Problem: find the pressure for which the density of HfO2 (Pnma) equals 12.21 g/cm³ within a tolerance of 0.01 g/cm³. Calculations use PET-OMAD-S in UPET 0.3.1. Consider only 0, 1.5, 3 and 4.5 GPa, since runs at any other setting are not possible here.

We begin at 0 GPa and obtain 11.99 g/cm³. With the value too low, the next setting is chosen on the side indicated by the fact that pressure raises the density. This is 1.5 GPa, and the result is 12.07 g/cm³.

A linear estimate based on the last two runs gives about 4.1 GPa. At 4.5 GPa, the nearest available setting, the result is 12.21 g/cm³. This lies within the tolerance, and the search ends.